### Picking a crystal with a given c-axis Drude plasma energy from elemental crystals

This search goes through 12 elemental crystals to find one with a c-axis Drude plasma energy of 8.5 eV, within 0.3 eV. The c-axis Drude plasma energy is calculated for one candidate at a time, using PBEsol in the unnamed code. We start from the volume per atom of the candidates, which earlier calculations have already provided.

```
candidate  structure  volume per atom (Å³)
Si          I4_1/amd                  15.0
Rh               hcp                  13.6
Pt            I4/mmm                  15.2
Au              R-3m                  17.0
Ag          P6_3/mmc                  16.7
Ag               hcp                  16.7
K                hcp                  71.1
Os               hcp                  13.9
Rh          P6_3/mmc                  13.5
Sc              R-3m                  23.6
Tc               hcp                  14.0
Cd          P6_3/mmc                  20.9
```

To choose among the candidates, we lean on earlier results for elemental crystals. In those, a larger volume per atom mostly came with a lower c-axis Drude plasma energy.

Starting with Pt, we get 10.6 eV.

The result is above the target, so we move to a larger volume per atom and try Sc, at 23.6 Å³. It gives 3.8 eV.

From the last two results, a straight line suggests a volume per atom of about 17.8 Å³. Among the remaining crystals, Au with 17.0 Å³ is closest. It gives 8.6 eV.

The result falls inside the tolerance, so this crystal is the one we were after.